Setting the density of Au3Pd (C2/m) through the biaxial strain in the (100) plane

This section determines, by calculation with EAM in LAMMPS, the biaxial strain in the (100) plane that gives Au3Pd (C2/m) a density of 17.407 g/cm³ to within 0.020 g/cm³. At settings other than 0, +0.8, +1.6 and +2.4 %, no runs could be done.

A first run is made at 0 %. It gives 17.646 g/cm³.

The current result is too high, and stretching a crystal usually lowers its density. This fixes the side on which the next setting is chosen. At +1.6 % the calculation gives 17.415 g/cm³.

The result therefore agrees with the target of 17.407 g/cm³ within the tolerance, and no further run is needed.